Finding the biaxial strain in the (010) plane that gives LuGaAsP (Pmm2) a set density

At which biaxial strain in the (010) plane does LuGaAsP (Pmm2) reach a density of 5.812 g/cm³, within 0.010 g/cm³? PBEsol calculations in VASP answer this. Runs are possible only at -1.6, -0.8, 0, +0.8 and +1.6 %.

Start at 0 %, which gives 5.710 g/cm³. Value too low. Since stretching a crystal usually lowers its density, next: −1.6 %, giving 5.806 g/cm³. This is within the tolerance of the target, so the search ends.